Crystals that contain magnesium: identification of a crystal with a target Fermi velocity

The task is to find which of 12 crystals that contain magnesium has a Fermi velocity of 3.279 ×10⁵ m/s, within 0.300 ×10⁵ m/s. The Fermi velocity is calculated for one candidate at a time with PBE in CP2K. The crystal structures had been relaxed with PBEsol before these calculations. The mean atomic mass of each candidate is already known and is listed below.

```
candidate     structure  mean atomic mass (u)
LaMgGa            P-6m2                  77.6
MgNbMo2            P2/m                  77.3
MgVPBr             Pmm2                  46.5
MgCo            WC type                  41.6
MgNiBi     half-Heusler                  97.3
MgInAgSn          F-43m                  91.4
MgNiPBr            Pmm2                  48.5
MgAg3            I4/mmm                  87.0
MgZnAgPb          F-43m                 101.2
MgZnAgSi          F-43m                  56.4
MgCdAgSn          F-43m                  90.8
LuYMgAl           F-43m                  78.8
```

The selection uses a trend from earlier results for crystals that contain magnesium: where the mean atomic mass is higher, the Fermi velocity is mostly higher. The first candidate is MgZnAgPb. Its Fermi velocity comes out as 10.977 ×10⁵ m/s. Too high. Moving to a lower mean atomic mass, the next run is MgZnAgSi (mean atomic mass 56.4 u), with a result of 9.460 ×10⁵ m/s. The result exceeds the target. The next candidate has a lower mean atomic mass: MgVPBr (46.5 u), which gives 2.297 ×10⁵ m/s. The linear estimate is a mean atomic mass of about 47.9 u. Among the candidates not yet calculated, MgNiPBr is closest with 48.5 u. It gives 3.236 ×10⁵ m/s. The result matches the target, which identifies this crystal as the one sought and ends the search.